Among 11 crystals of three elements, one with a mean nearest-neighbour distance of 2.703 Å to within 0.030 Å was sought. Candidates were calculated one at a time with r2SCAN in the unnamed plane-wave code. Each candidate's mean atomic mass, known before the search, is shown below.

```
candidate	structure	mean atomic mass (u)
GaBP2	Pmc2_1	35.6
SrCrO3	cubic perovskite	37.5
Ti2NiSn	Ama2	68.3
CsAg3S2	C2/m	86.8
NbGeSb	P4/nmm	95.8
VSiGe	F222	50.6
Ni6Si2Ge	P-6	53.4
TiAlAg	I4mm	60.9
Al3Ni2Ru	P-3m1	49.9
LiNbF3	P6_3/mmc	31.4
Ga3SbN4	Cm	48.4
```

Since, for crystals of three elements, a higher mean atomic mass has mostly been found together with a larger mean nearest-neighbour distance, this trend served as a guide for the choice. To begin, LiNbF3 is taken, giving a mean nearest-neighbour distance of 1.866 Å. Below target. Next is CsAg3S2, chosen for its higher mean atomic mass (86.8 u), with the result 2.686 Å. The search thus ends with this crystal, which meets the target within the tolerance.